This search looks for the biaxial strain in the (0001) plane that brings the band gap of CdS (wurtzite) to 1.03 eV (tolerance 0.01 eV). Calculations use PBEsol in VASP. The available settings are limited to 0, +1.5, +3 and +4.5 %, and the answer must be sought among these.

Starting point 0 %, result 1.09 eV. Since the first run already used an extreme setting and its value was too high, the search can only move one way. +1.5 % is next and gives 1.06 eV. The linear estimate says about +3.0 %. We ran the nearest available setting, +3 %, and got 0.99 eV. Neither +1.5 % nor +3 % gets within the tolerance of the target, although 1.03 eV lies between their results and the two settings are neighbours. The nearer one is +1.5 %, with 1.06 eV. A straight line through both results crosses 1.03 eV at about +2.1 %.

For the record, every run described so far is listed below in the order it was done.

| strain (%) | band gap (eV) |
|---|---|
| 0 | 1.09 |
| 1.5 | 1.06 |
| 3 | 0.99 |